The task is to find a crystal with a maximum zone-centre phonon frequency without LO shift of 416.6 cm⁻¹, within 6.0 cm⁻¹, among 9 crystals that contain selenium. The maximum zone-centre phonon frequency without LO shift of each candidate is computed separately with PBE+D3(BJ) in VASP 6.6.1.

The volume per atom of each candidate is known from earlier calculations and is listed below.

\begin{tabular}{lrr}
\hline
candidate & structure & volume per atom (Å³) \\
\hline
GaIn3TeSe3 & Pm & 29.4 \\
WSeS & R3m & 18.5 \\
MoTeSe & P-3m1 & 21.9 \\
MgSe & zinc blende & 25.8 \\
Al2SeS & P6\_3mc & 22.9 \\
GaSe & P6\_3/mmc & 24.5 \\
GeSeS & P2/m & 20.8 \\
Ga4TeSe3 & P3m1 & 25.7 \\
HfSeS & P2/m & 22.9 \\
\hline
\end{tabular}

In earlier results for crystals that contain selenium, crystals with a larger volume per atom mostly have a lower maximum zone-centre phonon frequency without LO shift. This rule, which applies to crystals that contain selenium, directs the search.

Start with GaIn3TeSe3. The result is 248.4 cm⁻¹. This is too low, so a crystal with a smaller volume per atom is tried next: MoTeSe, whose volume per atom is 21.9 Å³. It gives 322.4 cm⁻¹. The result is below target, so a smaller volume per atom is called for. WSeS has 18.5 Å³ and comes out at 417.2 cm⁻¹. The condition is satisfied, and the search is complete after three runs.